Finding the biaxial strain in the (10-10) plane that gives Si5SnC6 (P3m1) its wanted in-plane stress

We ask at which biaxial strain in the (10-10) plane the in-plane stress of Si5SnC6 (P3m1) reaches -7.118 GPa, within 0.700 GPa, and answer this with calculations using PET-MAD-S 1.6 in UPET 0.3.1. Runs are available at -1.5, -0.75, +0.75 and +1.5 % and at no other settings.

The first run, at +1.5 %, gives 6.833 GPa.
The current result is too high, and more stretching needs more tensile stress. The next run therefore uses -0.75 % and yields -3.664 GPa.
From the last two runs, a linear estimate gives about -1.49 %. The nearest setting we can use is -1.5 %, which yields -7.510 GPa.
This meets the target of -7.118 GPa within the tolerance, so no further runs are needed.